# Adjusting the biaxial strain in the (010) plane to bring PtIrSiGe (Pm) to a target in-plane stress

Aim: find the biaxial strain in the (010) plane at which PtIrSiGe (Pm) has an in-plane stress of -1.66 GPa (tolerance 0.30 GPa). Method: PET-OMAD-S, run in UPET. The available settings are -1.5, -0.75, +0.75 and +1.5 %. No runs are possible between or beyond them.

Began at +1.5 % and got 2.58 GPa. As the value is too high and more stretching needs more tensile stress, the search moves to -0.75 %. This gives -1.58 GPa. The run at -0.75 %, with -1.58 GPa, is close enough to -1.66 GPa. Total: two runs.